Calculations with AM05 in SIESTA 5.4.2 are made, one candidate after another, to find which of 11 crystals with the rutile structure reaches a mean nearest-neighbour distance of 3.0561 Å within 0.0400 Å. The following table gives the mean atomic mass of every candidate, which is available beforehand:

| candidate | mean atomic mass (u) |
|---|---|
| FeBr2 | 72 |
| TiO2 | 27 |
| WO2 | 72 |
| CaBr2 | 67 |
| SiO2 | 20 |
| SnO2 | 50 |
| SrBr2 | 82 |
| ZrO2 | 41 |
| MgF2 | 21 |
| SnBr2 | 93 |
| HfO2 | 70 |

For crystals with the rutile structure, previous results indicate that the mean nearest-neighbour distance is mostly larger where the mean atomic mass is higher. The choice of the next candidate is based on this trend.

Starting with MgF2, one obtains a mean nearest-neighbour distance of 2.0167 Å.

A higher mean atomic mass is called for, as the last value was too low. For SrBr2, with a mean atomic mass of 82 u, the calculation gives 3.0561 Å.

Since this result is within the tolerance, the crystal in question is the one looked for.